This experiment determines, with r2SCAN+rVV10 in the unnamed plane-wave code, the number of layers at which MoTe2 (P6_3/mmc) has an ionisation energy within 0.01 eV of 5.07 eV. The protocol allows calculations at 1, 2, 3 and 4 layers and at no intermediate or further settings.

Starting at 3 layers, the calculation yields 4.99 eV.

The result lies below the target. A single run cannot indicate the direction of change, so a second is made at 4 layers, returning 4.97 eV.

The result moved away from the target, so the direction is reversed and 1 layer is tried, yielding 5.07 eV.

At 1 layer, with 5.07 eV, the target is met. The search took three runs.